# Finding a target band gap among crystals that contain tellurium

Among 14 crystals that contain tellurium, which one has a band gap of 2.88 eV to within 0.10 eV? We calculate the band gap with HSE06 in VASP, taking one candidate at a time. Before these calculations, the structures were relaxed with a different method, r2SCAN.

For every candidate we already know the mean atomic mass, as given in the following table.

| candidate | structure | mean atomic mass (u) |
|---|---|---|
| Ag2HgSnTe4 | Amm2 | 130.68 |
| Mn2TeSe | P4/mmm | 79.11 |
| Ga4Te2SeS3 | Cm | 70.92 |
| Sr2CuTeO6 | I4/m | 46.24 |
| CdCu2SnTeSe3 | Aem2 | 90.34 |
| GaGeSnSb3Te8 | Pm | 117.65 |
| ZnCd4Te5 | R3m | 115.30 |
| Mg5TeSe4 | I-4m2 | 56.50 |
| GaIn3Te2Se2 | C2 | 103.42 |
| Zn4HgTe5 | R3m | 110.01 |
| Pb6Te3SeS2 | Pmmm | 147.42 |
| In2GeTe2S2 | Imm2 | 88.80 |
| Cd3TeSe2 | Cmc2_1 | 103.80 |
| Pb5Te2SeS2 | I4mm | 143.43 |

To guide the choice, we rely on earlier results for crystals that contain tellurium: in these, a higher mean atomic mass is mostly found together with a smaller band gap.

The first candidate is Sr2CuTeO6. Its band gap is 3.03 eV. Since the value is too high, we choose Mg5TeSe4, which has a higher mean atomic mass of 56.50 u. The calculation yields 2.78 eV. The result agrees with the target within the tolerance, so the search ends with this crystal.